The question addressed is which of 12 films with (111) faces has a surface energy of 1.290 J/m², within 0.060 J/m². The surface energy is calculated one candidate at a time with SevenNet-0 in SevenNet 0.13.0. Values of mean nearest-neighbour distance from earlier calculations are given below for each candidate.

| candidate | crystal structure | film | mean nearest-neighbour distance (Å) |
|---|---|---|---|
| Al(111) | fcc | 16.2 Å | 2.8361 |
| Cu(111) | fcc | 10.5 Å | 2.5545 |
| NiPt3(111) | Cu3Au type | 4.5 Å | 2.5821 |
| CeO2(111) | fluorite | 6.3 Å | 2.3135 |
| LaPb3(111) | Cu3Au type | 8.6 Å | 3.2794 |
| Al3Cu(111) | Cu3Au type | 9.0 Å | 2.6735 |
| FeNi3(111) | Cu3Au type | 4.0 Å | 2.4106 |
| Fe3Pt(111) | Cu3Au type | 6.5 Å | 2.4918 |
| Fe3Si(111) | Cu3Au type | 4.1 Å | 2.4697 |
| CrAu3(111) | Cu3Au type | 7.0 Å | 2.8767 |
| BaF2(111) | fluorite | 14.5 Å | 2.6898 |
| FePd3(111) | Cu3Au type | 6.6 Å | 2.6654 |

The selection is guided by a trend seen in earlier results for films with (111) faces: where the mean nearest-neighbour distance is larger, the surface energy is mostly lower.

1. A first calculation was made for LaPb3(111), giving 0.398 J/m².
2. The value is too low. The search moves to a smaller mean nearest-neighbour distance. For Al(111), with 2.8361 Å, the result is 0.592 J/m².
3. Since the result was too low, Fe3Pt(111) was chosen next for its smaller mean nearest-neighbour distance of 2.4918 Å. A value of 1.356 J/m² was obtained.
4. From a straight line through the last two points, the target is expected at a mean nearest-neighbour distance of about 2.5215 Å. The run was made for Cu(111), whose mean nearest-neighbour distance of 2.5545 Å is closest, giving 1.301 J/m².

Since this crystal meets the target, it is taken as the result of the search, which required four runs.